This page records a search among 9 crystals of four elements for a band gap of 1.93 eV, within 0.05 eV. Each candidate is calculated in turn with HSE06@PBE in GPAW 26.7.0. The crystal structures had been relaxed with rVV10 before these calculations.

Already available for all candidates is the mean atomic mass, as listed below.

```
candidate,mean atomic mass (u)
InGe2SbSe5 (P3m1),86
Ga4TeSeS2 (P3m1),69
Ge7SnSe7S (Pm),76
Al2B2AsN3 (Pmm2),24
SnPbTeSe (R3m),133
InGe2SbTe5 (P3m1),113
HfPtPbO4 (I4mm),92
WMoTe2Se2 (P-6m2),115
Pt2Sn2Se5S3 (Pm),93
```

Among crystals of four elements, a higher mean atomic mass has mostly been found together with a smaller band gap in earlier results. The choice of the next candidate was guided by this.

1. The search is started with Ga4TeSeS2. Its band gap is found to be 0.95 eV.
2. The result is below the target. Al2B2AsN3, whose mean atomic mass is lower (24 u), is calculated next, and 1.92 eV is obtained.

This crystal matches the target of 1.93 eV within the tolerance and is taken as the result of the search.